**Screening crystals that contain hydrogen for a target maximum atomic spin moment**

Aim: among 11 crystals that contain hydrogen, find one with a maximum atomic spin moment of 1.02 μB, within 0.07 μB. Candidates are calculated one by one with PBE in SIESTA 5.4.2.

Earlier calculations give the volume per atom of each candidate:

```
candidate,structure,volume per atom (Å³)
CsNaMnH6,F-43m,16.8
NiH2SeO5,C2/c,10.6
MnH4BrClO2,Cm,14.5
LiFeH4,Cmmm,7.6
FeCu2H6,Fm-3m,6.3
CrH2,fluorite,5.8
PtMoPb2H12,C2/m,12.1
FeCuH4,Cmmm,7.2
CoH2SeO5,C2/c,10.9
CaFeH3,cubic perovskite,8.8
Na2NiH4Se2O10,P-1,11.1
```

Earlier results for crystals that contain hydrogen show that a larger volume per atom mostly goes with a larger maximum atomic spin moment, which guides the choice.

The first candidate, FeCu2H6, gives 1.11 μB.

This is too high. The next candidate should have a smaller volume per atom. CrH2, at 5.8 Å³, gives 1.01 μB.

This is the crystal that was wanted, and the search ends.